Which of 8 crystals of space group Pmm2 that contain nitrogen has a minimum direct gap of 3.243 eV, within 0.100 eV? To answer this, the minimum direct gap is calculated for one candidate at a time with r2SCAN in VASP. The crystal structures were relaxed beforehand with rev-vdW-DF2.

For all candidates, the mean atomic mass is known already, as listed here.

```
candidate  mean atomic mass (u)
In3B5N8                      32
AlB3As2N2                    30
AlB3P2N2                     19
Al3Ga5N8                     34
AlGaB2N4                     22
AlBN2                        16
Al2GaBN4                     24
InBN2                        38
```

Earlier results for crystals of space group Pmm2 that contain nitrogen show that those with a higher mean atomic mass mostly have a smaller minimum direct gap, and this guides the choice.

1. As a starting point, Al3Ga5N8 is calculated, giving a minimum direct gap of 2.304 eV.
2. Since the result falls short of the target, the next candidate is Al2GaBN4, with a lower mean atomic mass of 24 u. Its result is 2.634 eV.
3. Too low a result leads to AlB3P2N2, a candidate with a lower mean atomic mass (19 u). The calculation gives 1.571 eV.
4. The result for AlB3P2N2 moved away from the target, against the rule of thumb, so the mean atomic mass is not all that determines the outcome. The search continues. Since the result falls short of the target, the next candidate is AlBN2, with a lower mean atomic mass of 16 u. Its result is 3.308 eV.

This crystal is therefore the one sought, and the search ends.